Problem: at which biaxial strain in the (11-20) plane does the minimum direct gap of AlGaIn2N4 (P3m1) reach 1.330 eV, within 0.010 eV? Calculations with HSE06@PBE in GPAW 26.7.0 answer this. Before these calculations, the structures were relaxed with PBE. Runs can be carried out at 0, +0.5, +1 and +1.5 % and at no other setting.

The search begins at 0 %, where the value is 1.535 eV. The first run used a setting at one end of the range, and its value was too high. Only settings on one side remain, so the next run uses +1 %. It gives 1.397 eV.

The linear estimate from the last two runs is about +1.49 %. The next run is at the nearest setting, +1.5 %, and gives 1.326 eV. The result lies within the tolerance, and the search stops here, after three runs.